The question is which pressure brings the lattice parameter c of MgH2O2 (P-3m1) to 4.4343 Å, within 0.0080 Å. Calculations with PBEsol+D3(BJ) in GPAW 26.7.0 answer it. The available settings are 0, 1.5, 3 and 6 GPa. No others can be run.

The first run, at 6 GPa, gives 4.3231 Å. So far the result is too low. Since pressure usually shortens the lattice parameters, the next setting is 3 GPa. It gave 4.3896 Å. The linear estimate from the last two runs is about 1.0 GPa. The closest setting on offer is 1.5 GPa. The result is 4.4313 Å. This matches the target within the tolerance. The search ends here.

The table lists every run described above, in the order made.

```
pressure (GPa),c (Å)
6,4.3231
3,4.3896
1.5,4.4313
```